I look for the biaxial strain in its plane that gives GaSe (single layer) an ionisation energy of 5.80 eV, within 0.01 eV. Method: PBEsol, run in GPAW 26.7.0. The available settings are -0.8, 0, +0.8 and +1.6 %, and nothing in between.

First run, at +0.8 %: 5.84 eV. The value is too high, and one run gives no direction. Second run at 0 %: 5.88 eV. The last two points, joined by a straight line, put the target near +1.60 %. Closest available: +1.6 %. It gives 5.80 eV. This result is within the tolerance, so no further runs are needed.